I wanted to find the strain along [0001] under uniaxial stress at which the volume per atom of AlInCu2O4 (R-3m) reaches 12.290 Å³, within 0.008 Å³, using MACE-MPA-0 calculations in MACE. I can only run calculations at the following settings: 0, +1, +2 and +3 %.

The first run, at +1 %, gave 12.314 Å³. So far the result is too high. It is known that stretching a crystal usually gives it more volume. On that basis I continued with 0 %, which gave 12.273 Å³. I found no setting that gives 12.290 Å³ within the tolerance. The settings 0 % and +1 % are adjacent, and their results lie on either side of the target without reaching it. Of the two, 0 % comes closest with 12.273 Å³. Interpolating linearly, the target would be reached at about +0.4 %.